Here we search for an effective hole mass of 0.92 mₑ, within 0.04 mₑ, among 10 crystals that contain silicon. Candidates are calculated one at a time with PBE in Quantum ESPRESSO 7.5. The following table shows the band gap for all candidates, known from earlier calculations.

| candidate | structure | band gap (eV) |
|---|---|---|
| SiGe3S8 | C2 | 1.58 |
| SiC | zinc blende | 1.38 |
| Si3Sn | P3 | 0.34 |
| Zr2HfSiO8 | Cmm2 | 2.59 |
| Tl2SiF6 | Fm-3m | 5.01 |
| HfPtSi | half-Heusler | 1.24 |
| Si5GeN8 | Pm | 3.93 |
| Si3SnO8 | Imm2 | 3.07 |
| Hf2TiSi3C6 | P31m | 1.11 |
| Ti2SiN4 | I-42d | 1.20 |

Earlier results tell us something useful here: among crystals that contain silicon, the effective hole mass is mostly larger when the band gap is larger. The choice of candidates follows this trend.

1. Starting with Tl2SiF6, we get an effective hole mass of 1.23 mₑ.
2. The value is too high, so we choose Si5GeN8, which has a smaller band gap of 3.93 eV. The calculation gives 1.11 mₑ.
3. From a linear estimate based on the last two runs, the target should lie at a band gap near 2.22 eV. The closest candidate left is Zr2HfSiO8, with 2.59 eV. Its result is 2.38 mₑ.
4. The result for Zr2HfSiO8 moved away from the target, against the rule of thumb. So the band gap is not all that counts. We continue the search. Since we are above the target, we move to a smaller band gap and try Si3Sn, with a band gap of 0.34 eV. This gives 0.19 mₑ.
5. Drawing a straight line through the last two points, we expect the target at a band gap of about 1.09 eV. We pick Hf2TiSi3C6, whose band gap of 1.11 eV is nearest, and get 0.93 mₑ.

That is close enough to the target of 0.92 mₑ, so the search ends with this crystal after five runs.